We want to find the strain along [100] under uniaxial stress at which SiO2 (rutile) has a band gap of 8.370 eV, within 0.008 eV. The runs are done with G0W0@PBE, using VASP. The geometry of each crystal comes from an earlier relaxation with PBEsol. It is worth stating the constraint explicitly: the only settings available for runs are -1, 0, +1 and +2 %.

We begin at -1 % and obtain 8.437 eV. With the first run at one end of the range and its value too high, there is only one direction left to search. 0 % comes next and yields 8.371 eV. With this the target of 8.370 eV is reached within the tolerance, and the search ends after two runs.